For HfSeS (single layer), the task is to find the biaxial strain in its plane at which the band gap comes to 1.01 eV, give or take 0.02 eV. The runs were done with r2SCAN in GPAW. Since the calculations can only be done at -1, 0, +1 and +2 %, the question really comes down to which of these settings gets closest.

A first run at 0 % gives 1.14 eV.

Too high so far. To see which way the value moves, a second run was made at +1 %, with the result 1.27 eV.

The last two points, joined by a straight line, hit the target at about -1.0 %. The nearest setting to that is -1 %, which comes out at 1.01 eV.

This is close enough to the target of 1.01 eV, and the search ends after three runs.

If it helps, this table lists each run from the first to the last.

| strain (%) | band gap (eV) |
|---|---|
| 0 | 1.14 |
| 1 | 1.27 |
| -1 | 1.01 |